Searching crystals of space group P4/mmm for a target density of states near the Fermi level

Which of 12 crystals of space group P4/mmm has a density of states near the Fermi level of 0.426 states/eV per atom, to within 0.020 states/eV per atom? We calculate the density of states near the Fermi level one candidate at a time with PBE+D3(BJ) in VASP. We already know the mean atomic mass of all candidates. It is listed here.

| candidate | mean atomic mass (u) |
|---|---|
| ZnCdSn2O4 | 59.9 |
| AlTlAs2 | 95.3 |
| CdCuO2 | 52.0 |
| Ga2Cu | 67.7 |
| Na5PF2 | 23.0 |
| LiIn | 60.9 |
| VWSe2N2 | 70.1 |
| AgSe3 | 86.2 |
| InAg | 111.3 |
| MnPbF6 | 47.0 |
| HgPbF6 | 65.2 |
| CoI2 | 104.2 |

In earlier results for crystals of space group P4/mmm, a higher mean atomic mass usually came with a higher density of states near the Fermi level. The search makes use of this. For MnPbF6, the first candidate, the density of states near the Fermi level is 0.174 states/eV per atom. The result is below the target. Next is HgPbF6, with a higher mean atomic mass of 65.2 u, which gives 0.134 states/eV per atom. This goes against the rule of thumb, since HgPbF6 moved away from the target. The mean atomic mass is clearly not the only factor, and the search goes on. We need a higher value, so we choose AgSe3 with its higher mean atomic mass of 86.2 u. It gives 0.435 states/eV per atom. With 0.435 states/eV per atom, AgSe3 meets the target of 0.426 states/eV per atom, after three runs.